## The lattice parameter a of AlB6N7 (Fmm2) as a function of pressure

We want to find the pressure at which the lattice parameter a of AlB6N7 (Fmm2) comes to 6.153 Å, to within 0.030 Å, and use PET-MAD-S 1.6+D3(BJ) calculations in UPET for this purpose. It is worth keeping in mind that the runs are limited to a fixed set of settings, namely 0, 1, 2 and 4 GPa.

The search begins at 0 GPa, where the value is 6.517 Å. Our current result is too high. We know from physics that pressure usually shortens the lattice parameters. This points to 1 GPa as the next setting, and the calculation gives 6.298 Å.

The linear estimate from the last two runs is about 1.7 GPa. The nearest available setting is 2 GPa, and there the value is 6.158 Å. Since this lies within the tolerance, no further runs are needed. In total the search took three runs.